This part of the report searches 11 crystals of four elements for one with a transverse speed of sound of 1.64 km/s, within 0.10 km/s, and the transverse speed of sound of each candidate is calculated in turn with PET-OMat-S in UPET 0.3.1.

The mean atomic mass of every candidate is already known and is listed in the table below.

| candidate | structure | mean atomic mass (u) |
|---|---|---|
| CaLaSn5Pb | Pmmm | 122 |
| TaNbVN3 | P3 | 61 |
| AlGa3SbAs3 | Pm | 73 |
| Ga2InSbP2 | Imm2 | 73 |
| LiTl2Bi3Se6 | C2/m | 126 |
| TiCo3Rh3Mo | P4mm | 79 |
| TiSnP2N6 | Imm2 | 31 |
| ScAlSb2O6 | C2/m | 41 |
| CrCuAsBr | R3m | 68 |
| Co2Ni2RuSi10 | R3m | 41 |
| Al3GaSbAs3 | R3m | 62 |

The choice of candidates was guided by earlier results for crystals of four elements, which show that those with a higher mean atomic mass mostly have a lower transverse speed of sound.

The first candidate is AlGa3SbAs3, whose transverse speed of sound comes out as 2.72 km/s. The value is above the target, so the search moves to a candidate with a higher mean atomic mass. This is CaLaSn5Pb, whose mean atomic mass is 122 u, and it gives 1.60 km/s. This value is sufficiently close to the target, so this crystal is the one the search was aiming for.